Which biaxial strain in the (001) plane brings the volume per atom of NbVN2 (Pmm2) to 9.85 Å³ within 0.02 Å³? Runs with PBEsol in VASP 6.6.1 answer this. The search is limited to 0, +0.75, +1.5 and +2.25 %. Runs at other settings are not possible.

We start at 0 %. The result is 9.55 Å³.

So far the result is too low. We know that stretching a crystal usually gives it more volume. This points to +0.75 %, which gives 9.65 Å³.

A linear estimate from the last two runs points to about +2.25 %. We run the nearest setting, +2.25 %, and get 9.86 Å³.

That matches 9.85 Å³ within the tolerance, and the search is done.

The runs appear below in the order in which they were done.

<table>
<tr><th>strain (%)</th><th>volume per atom (Å³)</th></tr>
<tr><td>0</td><td>9.55</td></tr>
<tr><td>0.75</td><td>9.65</td></tr>
<tr><td>2.25</td><td>9.86</td></tr>
</table>